For Al2CoCu (P4/mmm), we look for the pressure that gives a lattice parameter c of 5.8733 Å, to within 0.0080 Å. Each run is a PET-OMat-S calculation in UPET. We can carry out runs at 0, 2.5, 5, 7.5 and 10 GPa and at no other settings.

Our first calculation is made at 0 GPa. It gives 6.0333 Å. So far the value is too high. Physics gives a clear hint here: pressure usually shortens the lattice parameters. Following that hint, we move to 5 GPa and obtain 5.9473 Å. A linear estimate from the last two runs puts the target near 9.3 GPa. The nearest setting we can use is 10 GPa, and it gives 5.8722 Å. This meets the tolerance, and no further runs are needed.

All of these runs are gathered in the table that follows, listed in the order in which they were done.

```
pressure (GPa)   c (Å)
0               6.0333
5               5.9473
10              5.8722
```